We want the biaxial strain in the (110) plane at which SrCaRu2O6 (I-42m) has a net spin moment per atom of 0.333 μB, with a tolerance of 0.004 μB. Each run is a PBEsol calculation in the unnamed plane-wave code. Only the following settings can be used in a run: -2, -1, 0, +1 and +2 %.

At 0 %, the first run gives 0.310 μB. The result is too low, and one point does not give a direction. A second run at -2 % gives 0.166 μB. The direction was wrong, so the next setting is on the other side: +1 %. It gives 0.332 μB. This lies within the tolerance around the target, and the search is complete after three runs.

All runs from this section are collected in the following table, in the order they were carried out.

| strain (%) | net moment per atom (μB) |
|---|---|
| 0 | 0.310 |
| -2 | 0.166 |
| 1 | 0.332 |